Our task is to find the biaxial strain in the (100) plane for which the maximum zone-centre phonon frequency without LO shift of TiO2 (Pbca) comes to 781.49 cm⁻¹, allowing a deviation of 1.00 cm⁻¹. The calculations are done with SevenNet-0 in SevenNet. Runs were not possible at arbitrary settings. We could use -1.5, 0, +1.5 and +3 % and no others.

The first run, at +1.5 %, gives 789.55 cm⁻¹. We are above the target. To learn which way to go, we need a second run, and at −1.5 % it gives 809.54 cm⁻¹. Assuming the result changes linearly through the last two runs, the target lies at about +2.7 %. Using the nearest possible setting, +3 %, we obtain 781.44 cm⁻¹. That is close enough to the target of 781.49 cm⁻¹, and no further runs were needed. In total the search took three runs.